# HfGeO4 (I4_1/a): band gap against pressure

For HfGeO4 (I4_1/a), the band gap is to be brought to 5.4 eV within 0.1 eV by choosing the pressure. Runs use r2SCAN in VASP 6.6.1. The available settings are 0, 5, 10 and 20 GPa, and no others.

The first run, at 0 GPa, gives 4.9 eV. The first run used the setting at one end of the range, and its value was too low. Only settings on one side remain, so 5 GPa is next. It gives 5.1 eV. Drawing a straight line through the last two results puts the target near 12.5 GPa. At 10 GPa, the nearest available, the value is 5.2 eV. The last two runs, joined by a straight line, point to about 20.0 GPa. The run is made at 20 GPa, the nearest setting, and gives 5.4 eV. This is close enough, and the search ends.